Goal: find, among 12 films that contain hydrogen, a crystal whose ionisation energy is 2.95 eV give or take 0.20 eV. Method: HSE06, code: VASP 6.6.1, one crystal per run. The crystal structures were relaxed beforehand with PBE, not with the method used for these values.

For each candidate, the band gap is known from earlier calculations and is given in the following table.

\begin{tabular}{lrrr}
\hline
candidate & crystal structure & film & band gap (eV) \\
\hline
LiMgH3(11-20) & R3c & 9.9 Å & 4.016 \\
K2HCl(11-20) & R-3m & 8.6 Å & 3.767 \\
AlHO2(110) & Pnma & 6.9 Å & 4.789 \\
Ca2HN(11-20) & P-3m1 & 5.3 Å & 1.218 \\
Sr4HN2F(11-20) & – & 8 Å, H at the surface & 1.437 \\
BaHCl(100) & P4/nmm & 6.6 Å & 4.200 \\
Li2PdH4(101) & I4/mmm & 3.7 Å & 3.502 \\
Sr2H3I(11-20) & P-3m1 & 10.6 Å & 3.092 \\
RbBH4(001) & F-43m & 13.9 Å & 6.735 \\
SrH2(111) & – & 10 Å, H at the surface & 2.590 \\
AgHF2(10-10) & R-3m & 8.9 Å & 2.725 \\
Sr3H2F4(111) & – & 10 Å, H at the surface & 5.353 \\
\hline
\end{tabular}

Among films that contain hydrogen, a larger band gap mostly goes with a higher ionisation energy, according to earlier results. This tells us where to look first. The first candidate is BaHCl(100). Its ionisation energy comes out as 5.33 eV. That is too high, so next we take a crystal with a smaller band gap: Sr4HN2F(11-20), whose band gap is 1.437 eV. It gives 2.80 eV. The result lies within the tolerance, so this crystal is the one we wanted.